For MgSn3O4 (single layer), the aim is a formation energy of -1.410 eV/atom within 0.010 eV/atom, reached by varying the share of Sn replaced by Ge. The runs use r2SCAN in VASP 6.6.1. Calculations are available only at the settings 0, 33.3, 66.7 and 100 %.

The first run, at 0 %, gives -1.617 eV/atom. The value from the first run, made at the end of the available range, is too low. The search accordingly moves to the settings that remain on one side, beginning with 66.7 %, which gives -1.478 eV/atom.

A linear estimate from the last two results places the target near 99 %. The closest setting available, 100 %, yields -1.405 eV/atom. The target of -1.410 eV/atom is thereby met within the tolerance, and the search ends after three runs.